### Number of layers as a handle on the band gap of ZrSeS (P3m1)

The goal is to find the number of layers at which the band gap for ZrSeS (P3m1) comes to 0.432 eV, within 0.010 eV. I ran PBE+D3(BJ) calculations in VASP at several settings. For reference, the setup only allows runs at 1, 2, 3 and 5 layers.

First run: 3 layers, giving 0.474 eV.

The value is above the target, but a single run doesn't show the direction. A second run at 1 layer gives 0.619 eV.

The value moved away from the target, so 5 layers, on the other side, is next. The result is 0.428 eV.

That sits within the tolerance of the target, so no further runs are needed. Total: three runs.